At which share of Se replaced by S does the density of CdSe (zinc blende) reach 5.535 g/cm³, within 0.040 g/cm³? revPBE+D3(BJ) calculations in CP2K answer this. The set of possible settings consists of 0, 25, 50, 75 and 100 % and nothing in between.

We start at 0 % and obtain 5.606 g/cm³. The run at the extreme setting returns a value above the target. This leaves settings on one side only, and the next candidate there is 25 %. It yields 5.429 g/cm³. The target 5.535 g/cm³ lies between the results for 0 % and 25 %, which are neighbouring settings, but neither result falls within the tolerance. The closest is 0 %, with 5.606 g/cm³. A straight line between the two results reaches the target at about 10 %.